## Matching a work function within films with (001) faces

Target: a work function of 3.52 eV ± 0.05 eV, among 9 films with (001) faces. Each work function is calculated individually with r2SCAN+rVV10 in the unnamed code. Known values of mean nearest-neighbour distance from earlier calculations are collected here for all candidates.

```
candidate      crystal structure                     film  mean nearest-neighbour distance (Å)
Th2SnSb(001)                   –  13 Å, Sn at the surface                               3.1392
ZrRuP(001)                  Pnma                    7.3 Å                               2.4756
NiPdSiGe(001)             P2_1/m                   18.0 Å                               2.3438
ZrAg(001)                 P4/nmm                    6.5 Å                               2.8723
YP5(001)                  P2_1/m                   10.3 Å                               2.2829
ThSb(001)              rock salt                   12.6 Å                               3.1471
NiSn(001)                   Pnma                    8.7 Å                               2.5173
SbO2(001)                   C2/c                   11.8 Å                               1.9610
Cu(001)                      fcc                   14.3 Å                               2.5010
```

For films with (001) faces, earlier results link a larger mean nearest-neighbour distance to a smaller work function in most cases. This trend guides which candidate is tried next. The search begins with NiSn(001), whose work function is 4.39 eV. Too high. The next candidate, Th2SnSb(001), has a larger mean nearest-neighbour distance of 3.1392 Å and gives 3.92 eV. Above the target, so the search turns to a larger mean nearest-neighbour distance. ThSb(001), at 3.1471 Å, yields 3.54 eV. The search therefore ends here, with this crystal as the one sought.